The question is which of 8 films that contain molybdenum has a density of states near the Fermi level of 0.50 states/eV per atom, within 0.02 states/eV per atom. I calculate the density of states near the Fermi level with PBEsol in the unnamed code, one candidate at a time.

The table below lists the mean nearest-neighbour distance of each candidate from earlier calculations.

| candidate | crystal structure | film | mean nearest-neighbour distance (Å) |
|---|---|---|---|
| TaWMo2(110) | Heusler | 4.5 Å | 2.580 |
| HfMoN2(11-20) | P-6m2 | 8.9 Å | 2.096 |
| Cr2Mo5B14(11-20) | – | 11 Å, Cr at the surface | 1.921 |
| Ta10CoNiMo8(110) | – | 9 Å, Ni at the surface | 2.653 |
| Ti2Ta5W5Mo3(100) | – | 8 Å, Ti at the surface | 2.614 |
| WMoSi4(100) | C2/m | 11.7 Å | 2.546 |
| WMo(100) | C2/m | 8.9 Å | 2.653 |
| Ni4Mo(100) | I4/m | 11.3 Å | 2.441 |

I picked the candidate using earlier results for films that contain molybdenum, where the density of states near the Fermi level is mostly higher when the mean nearest-neighbour distance is larger.

First run: WMo(100), giving 0.80 states/eV per atom. Since the result is above the target, I picked a crystal with a smaller mean nearest-neighbour distance: HfMoN2(11-20), at 2.096 Å. It gives 0.61 states/eV per atom. The value lies above the target, which points to a smaller mean nearest-neighbour distance. The next candidate is Cr2Mo5B14(11-20), with 1.921 Å, and it yields 0.46 states/eV per atom. After three runs, I have no candidate to propose. The results and the rule I followed point to a mean nearest-neighbour distance between 1.921 Å and 2.096 Å for the wanted crystal, yet every untried candidate lies outside that range. Of the crystals computed, Cr2Mo5B14(11-20) came closest, with 0.46 states/eV per atom.